**Screening crystals of 5 elements by band gap**

We calculate the band gap of 15 crystals of 5 elements with PBE in Quantum ESPRESSO, one candidate at a time, until one comes within 0.2 eV of 1.6 eV. Earlier calculations give the formation energy of all candidates, collected in the following table.

```
candidate       structure  formation energy (eV/atom)
Sc2Al3GaIn2O12         R3                     -2.5609
Mg2Al2GaInO8           Pm                     -2.4066
MgH4BrClO2             Cm                     -1.3052
ZrHfTi2Pb4O12        Imm2                     -2.4070
TiNiPdPtSi4            Pm                     -0.4835
BaCo2AsPO8             R3                     -1.6920
In2Tl2IBr2Cl         P4mm                     -0.7817
Sc2Al4GaInO12         P-1                     -2.5913
Mn2Cd2AsPI2          P3m1                     -0.0784
AlGaInBN4              Pm                     -0.4738
Ga3In3SbAsP4           Pm                     -0.2372
CsScWMoO8            P3m1                     -2.4911
In5BSbAs4P             Pm                      0.0089
Al3GaIn2P5N          P31m                     -0.4174
MgSc4HfIn2O12          C2                     -2.7997
```

Previous results for crystals of 5 elements show band gap mostly decreasing as formation energy increases, so the candidates are chosen with that in mind. First up is Mn2Cd2AsPI2. The calculation gives a band gap of 0.0 eV. Since we fell short, the next choice is MgH4BrClO2, with a lower formation energy of -1.3052 eV/atom. Its result is 4.4 eV. Drawing a straight line through the two latest results, we expect the target near a formation energy of -0.5245 eV/atom. The closest remaining candidate is TiNiPdPtSi4 (-0.4835 eV/atom), which gives 0.0 eV. Going by a straight line through the last two points, the target should sit at a formation energy of about -0.7823 eV/atom. The best match still available is In2Tl2IBr2Cl, with -0.7817 eV/atom. Its result is 1.5 eV. That meets the target: In2Tl2IBr2Cl gives 1.5 eV. The search took four runs.